Which biaxial strain in the (001) plane gives Cs2Au2Br5Cl (Fmm2) an in-plane stress of -0.84 GPa, within 0.07 GPa? Runs with PET-OMat-S in UPET settle this. The available settings are -3, -1.5, +1.5 and +3 %. Runs cannot be performed anywhere else.

The first run, at +3 %, gives 0.54 GPa.

So far the result is too high, and more stretching needs more tensile stress. This points to +1.5 %, where we obtain 0.31 GPa.

Continuing in the same direction, at -1.5 % the result is -0.38 GPa.

Linearly, the target would lie at about -3.5 %. The closest setting available is -3 %. It gives -0.86 GPa.

That is close enough to the target, so we stop here.